The aim is the biaxial strain in the (001) plane at which TiTaAl6 (C2/m) has a mean nearest-neighbour distance of 2.723 Å (tolerance 0.001 Å). Runs were done with PET-OMat-S in UPET. There are no runs outside -2, -1, 0, +1 and +2 %, so intermediate settings cannot be checked.

A first run at 0 % yields 2.711 Å. The last value is too low, and stretching a crystal usually moves its atoms apart. The next setting is therefore +2 %, with a result of 2.724 Å. That is close enough to 2.723 Å to be within the tolerance, so no further runs are needed. If exactly 2.723 Å is wanted, interpolating the runs gives roughly +1.85 %.